# A crystal with a chosen band gap from among crystals of space group Pm that contain tellurium

This section follows a search among 8 crystals of space group Pm that contain tellurium for a band gap of 0.291 eV, within 0.070 eV, in which the candidates are calculated one at a time with LAK in VASP. The crystal structures used here had been relaxed beforehand with r2SCAN.

Each candidate's mean atomic mass is known beforehand, as the following table shows.

| candidate | mean atomic mass (u) |
|---|---|
| Mg6TeSe3S2 | 47.87 |
| InGe4Bi3Te10 | 128.24 |
| Mg3Zn3TeSe3S2 | 58.14 |
| Mg5ZnTeSe3S2 | 51.29 |
| Zn6TeSe3S2 | 68.41 |
| MgZn5TeSe3S2 | 64.99 |
| Mg3Zn5Te8 | 88.79 |
| Cd4Te2SeS | 101.98 |

Earlier results for crystals of space group Pm that contain tellurium show that those with a higher mean atomic mass mostly have a smaller band gap. This guides the choice among the candidates.

The search starts with MgZn5TeSe3S2, and the result is 1.696 eV. As the last result is too high, we move to Cd4Te2SeS, whose mean atomic mass is higher at 101.98 u, and obtain 0.752 eV. A straight line through the last two results puts the target at a mean atomic mass of about 120.04 u. Of the candidates left, InGe4Bi3Te10 comes nearest, with 128.24 u, and it gives 0.266 eV. This meets the target 0.291 eV within the tolerance, and the search among the crystals concludes after three runs.